### Matching a set value of effective electron mass in a screen of crystals of three elements

Among 13 crystals of three elements, one with an effective electron mass of 0.092 mₑ, within 0.020 mₑ, was sought. The effective electron mass was calculated for one candidate at a time with FLEUR MaX-R8.1 at the LDA level. Prior to these calculations, the structures were relaxed with PBEsol. The candidates are listed below together with their band gap, taken from earlier calculations.

```
candidate          band gap (eV)
Mg5ZnSe6 (P4/mmm)          0.450
BaBrF (P4/nmm)             4.573
ScGaN2 (R-3m)              1.327
ZnCdSe2 (P-4m2)            0.586
LuScO3 (P3m1)              3.479
CaZnO2 (I4_1/amd)          2.463
YInN2 (P3m1)               0.531
K4Cl3F (Pm-3m)             4.731
Ga2InN3 (I-4m2)            0.703
YGa2N3 (Immm)              0.946
RbLi3I4 (Pm-3m)            3.219
MgZnO2 (P3m1)              1.740
Mg3PH3 (Pm-3m)             2.068
```

Earlier results for crystals of three elements show that those with a larger band gap mostly have a larger effective electron mass. This is used to guide the choice of candidates. A first calculation for ZnCdSe2 gave 0.057 mₑ. Since the last result was too low, a candidate with a larger band gap was taken. For Ga2InN3 (0.703 eV), 0.091 mₑ was obtained. This crystal is therefore the one that was sought, and the search is ended.